For CdSe (wurtzite), the aim is to locate the shear strain between [1-100] and [0001] at which the isotopically pure lattice thermal conductivity at 300 K equals 7.61 W/(m K) within 0.04 W/(m K). The runs below were done with PET-MAD-S 1.6 in UPET 0.3.1. Calculations for this entry are available only at 0, +1.12, +2.25 and +3.38 %.

The search begins at +2.25 %, where the result is 6.86 W/(m K). Since the result is too low and one run cannot indicate the direction, +1.12 % is tried next, with the result 6.90 W/(m K). Since the target has not yet been reached, the search continues in the same direction to 0 %, where the result is 7.61 W/(m K). The value is close enough to the target of 7.61 W/(m K), which ends the search after three runs.